We look for the biaxial strain in the (001) plane that brings the strain normal to the plane of GeO2 (rutile) to 1.1 % (tolerance 0.1 %), calculating with rigid-ion Morse in LAMMPS. The choice is limited to -1.6, -0.8, +0.8 and +1.6 %. Settings in between can't be run.

The first run, at -0.8 %, gives 0.5 %.

So far the result is too low. We know that a crystal that is stretched in a plane usually gets thinner across it. That points to -1.6 %, which gives 1.1 %. That is within the tolerance, so the search stops here.